Search over strain along [110] under uniaxial stress for a target volume per atom of InP (zinc blende)

This search looks for the strain along [110] under uniaxial stress that gives InP (zinc blende) a volume per atom of 26.727 Å³ ± 0.030 Å³. The runs are made with PBE in VASP 6.6.1. The available settings are limited to -2.4, -1.2, 0, +1.2 and +2.4 %.

A first calculation at 0 % yields 26.439 Å³.
So far the value is too low. It is known that stretching a crystal usually gives it more volume. This points to +2.4 % as the next setting. The result is 26.728 Å³.
This is within the tolerance of the target. The search ends with two runs in total.
The runs, interpolated, place exactly 26.727 Å³ near +2.39 %.